# A prescribed lattice parameter b for KSi2BO6 (P2_12_12_1) and the pressure required to reach it

Calculations with PBEsol, performed with the unnamed plane-wave code, are used to establish at which pressure the lattice parameter b of KSi2BO6 (P2_12_12_1) comes to 9.8091 Å within 0.0100 Å. The settings open to calculation are restricted to 0, 1.5, 3 and 4.5 GPa.

The search is begun at 1.5 GPa, where 9.8809 Å is obtained. The value obtained so far is too high. Since pressure usually shortens the lattice parameters, the next run is made at 3 GPa, which gives 9.8049 Å. The deviation from the target of 9.8091 Å is within the tolerance, so the search stops here, after two runs in all.